### Target volume per atom among crystals that contain tin

The question here is which of 9 crystals that contain tin has a volume per atom of 14.836 Å³, to within 0.800 Å³. We calculate the volume per atom for one candidate at a time with r2SCAN in VASP 6.6.1.

For every candidate, the mean atomic mass is known in advance and is listed below.

| candidate | mean atomic mass (u) |
|---|---|
| HfSnTeSe2S (P1) | 102 |
| In2Cd3SnO8 (Cm) | 58 |
| Si3Sn5C2 (Cm) | 70 |
| SnPb4S5 (R-3m) | 111 |
| HfSi2SnO8 (Cm) | 40 |
| YV6Sn6 (P6/mmm) | 85 |
| Ba3Ti2SnO9 (Cmm2) | 51 |
| Cu2AuSn3 (Cm) | 113 |
| SnBi2Te4 (I-4m2) | 150 |

Previous results for crystals that contain tin point to a trend: a higher mean atomic mass mostly comes with a larger volume per atom. The search follows this trend.

We start with Si3Sn5C2, which gives 20.819 Å³. Too high, then, so we look for a lower mean atomic mass and pick Ba3Ti2SnO9 (51 u). The result is 13.378 Å³. From a straight line through the last two results, the mean atomic mass we want is about 55 u. The nearest remaining candidate is In2Cd3SnO8 (58 u), giving 14.360 Å³. The result meets the target of 14.836 Å³, so this is the crystal we wanted.